Goal: the pressure that brings the volume per atom of CaTi2PbSO5 (Amm2) to 13.7 Å³, within 0.1 Å³. Each run is a calculation with PBE in the unnamed code. The setup allows runs at 0, 2.5, 5 and 10 GPa, with no settings in between or beyond these.

At 0 GPa the result is 15.1 Å³.

So far the result is too high. It is known that pressure lowers the volume per atom. That points to 5 GPa as the next setting, and it gives 14.3 Å³.

A linear estimate from the last two points puts the target near 8.8 GPa. I run at 10 GPa, the closest setting, and get 13.7 Å³.

With 13.7 Å³ at 10 GPa, the target of 13.7 Å³ is met. The search used three runs.